**A crystal of required band gap, sought among crystals that contain mercury**

Candidates are drawn from 8 crystals that contain mercury, and for each in turn the band gap is calculated with PBEsol in the unnamed plane-wave code. The aim is a value of 0.219 eV, within 0.030 eV.

Each candidate's mean atomic mass, known beforehand, is given in the table below.

```
candidate	structure	mean atomic mass (u)
CdHgS2	Pna2_1	94.28
HgCdTe2	R3m	142.05
Zn3HgS4	P-4m2	65.62
MgZnHgTe3	Pm	112.18
SrHg2AsP	P4mm	118.94
Hg4TeSe3	P-43m	145.86
ZnCdHgTe3	Imm2	126.86
Hg2TeS	P4/mmm	140.21
```

Within crystals that contain mercury, earlier work shows that a smaller band gap is mostly found together with a higher mean atomic mass, and candidates are chosen accordingly.

Hg4TeSe3 is taken first. Its band gap is 0.000 eV. The value lies below the target, so ZnCdHgTe3, whose mean atomic mass of 126.86 u is lower, is calculated next, giving 0.220 eV. This crystal meets the target within the tolerance and is the one sought, found after two runs.